**Search over pressure for a set mean nearest-neighbour distance in Zr2Hf2SeS7 (Cm)**

At what pressure does the mean nearest-neighbour distance of Zr2Hf2SeS7 (Cm) reach 2.5493 Å, within 0.0020 Å? Calculations with PET-OMat-S+D3(BJ) in UPET answer this. Runs are available only at 0, 2, 4 and 8 GPa.

Starting at 2 GPa gives a value of 2.5372 Å.

The value so far is too low. It is known that pressure usually brings the atoms closer together. The next setting is therefore 0 GPa. It gives 2.5497 Å.

The search ends here, after two runs. The result is within the tolerance.

Interpolating between runs gives about 0.06 GPa for exactly 2.5493 Å.